Searching crystals that contain scandium for a given band gap

The search covers 13 crystals that contain scandium. For each candidate, FLEUR MaX-R8.1 calculates the band gap with PBE. The target is 4.26 eV, with a tolerance of 0.20 eV. The structures used here come from a prior relaxation with PBEsol.

Each candidate's mean atomic mass is available before the search starts. The values are as follows.

| candidate | structure | mean atomic mass (u) |
|---|---|---|
| ScAlMgO4 | R3m | 22.9 |
| ScPd | CsCl type | 75.7 |
| ScTaPd6 | P4/mmm | 108.1 |
| ScGaN2 | P2/m | 35.7 |
| Y2ScGaN4 | R-3m | 43.6 |
| ScNbGe2 | Amm2 | 70.8 |
| YSc3InN5 | I4mm | 40.9 |
| Mg2Sc2GaInC4 | I-42m | 37.1 |
| Sc2AlGaIn2N6 | Cm | 41.7 |
| Sc2TiRu3 | P-3m1 | 73.5 |
| ScAlN2 | Pmmn | 25.0 |
| Y2ScInN4 | P2/m | 49.2 |
| Na2LiScF6 | Fm-3m | 21.2 |

Earlier results cover crystals that contain scandium. They show that a higher mean atomic mass mostly comes with a smaller band gap. The workflow uses this to pick candidates. The first candidate is Sc2AlGaIn2N6. Its band gap comes out as 1.27 eV. The result lies below the target. The search moves to a lower mean atomic mass. The next candidate is ScAlMgO4, with 22.9 u. It yields 4.39 eV. The sought crystal has been found. No further candidates are checked.